Screening crystals that contain tantalum for a target formation energy

I want to find, among 11 crystals that contain tantalum, one with a formation energy of −2.607 eV/atom, within 0.100 eV/atom. I compute the candidates one after another with TPSS in VASP 6.6.1.

The table lists the known mean atomic mass of each candidate.

| candidate | mean atomic mass (u) |
|---|---|
| TaCrN (P4/nmm) | 82.3 |
| Ba2LaTaO6 (P4/mmm) | 69.1 |
| TaNbN (P4/nmm) | 96.0 |
| TiTaSi2Ge2 (F222) | 71.7 |
| YScTaNbO8 (P2) | 44.6 |
| TaN (P-62m) | 97.5 |
| NaLiTa2O6 (Cmmm) | 48.8 |
| Ta2O5 (I4/mmm) | 63.1 |
| TaW2Mo3 (P4/mmm) | 139.4 |
| Ba2ScTaO6 (P4/mmm) | 59.7 |
| TiTaNbN3 (P3m1) | 60.6 |

I guide the choice by a trend seen in earlier results for crystals that contain tantalum: those with a higher mean atomic mass mostly have a higher formation energy.

1. My first calculation is for TiTaSi2Ge2. It gives −0.463 eV/atom.
2. Since the result exceeds the target, I choose YScTaNbO8, with a lower mean atomic mass of 44.6 u. It yields −3.145 eV/atom.
3. I estimate with a straight line through the last two results that the target lies at a mean atomic mass of about 50.0 u. The nearest remaining candidate, NaLiTa2O6 (48.8 u), gives −2.629 eV/atom.

With this crystal the target is met, and I end the search after three runs.